# Adjusting thickness of a film with (11-20) faces to reach a chosen band gap in ZnCdSe2 (R3m)

Task: set the thickness of a film with (11-20) faces so that the band gap of ZnCdSe2 (R3m) is 2.322 eV, within 0.050 eV. Method: HSE06@PBE. Program: GPAW. These calculations start from structures relaxed with another method, PBE. Only the settings 4.2, 8.4, 12.6 and 16.8 Å can be computed.

First run at 16.8 Å. Result: 1.942 eV.

The value from the first run is too low. That run used an extreme setting, so only one direction is left. We take 8.4 Å next. The result is 2.349 eV.

This lies within the tolerance. The search is complete after two runs.